Search among crystals of space group Pmmm for a target maximum zone-centre phonon frequency without LO shift

This search goes through 11 crystals of space group Pmmm to find a maximum zone-centre phonon frequency without LO shift of 327.3 cm⁻¹ within 20.0 cm⁻¹. The calculations use PET-MAD-S 1.6 in UPET, one candidate at a time. For each candidate, the mean nearest-neighbour distance has been calculated before. These values are summarised in the table that follows.

| candidate | mean nearest-neighbour distance (Å) |
|---|---|
| TiVGe2 | 2.590 |
| Sn2INF4 | 2.198 |
| ZrTi2VC4 | 2.155 |
| CdHg2SnS4 | 2.756 |
| In3AuP4 | 2.733 |
| NbVSi2 | 2.538 |
| Ti2NbRu4W | 2.658 |
| ZrHfTa2Si4 | 2.610 |
| ZnAl6Pd | 2.715 |
| Y3ScAl2N6 | 2.278 |
| TiVC2 | 2.094 |

For crystals of space group Pmmm, earlier results link the mean nearest-neighbour distance to the maximum zone-centre phonon frequency without LO shift. Those with a larger mean nearest-neighbour distance mostly have a lower maximum zone-centre phonon frequency without LO shift. The search makes use of this trend.

1. For Sn2INF4, the first candidate, the maximum zone-centre phonon frequency without LO shift is 788.6 cm⁻¹.
2. Since the value is too high, CdHg2SnS4 is taken next for its larger mean nearest-neighbour distance of 2.756 Å. The result is 238.8 cm⁻¹.
3. The last two results, joined by a straight line, point to a mean nearest-neighbour distance of about 2.666 Å. Ti2NbRu4W is nearest among those left (2.658 Å) and gives 337.6 cm⁻¹.

The crystal therefore meets the target. No further candidates were examined.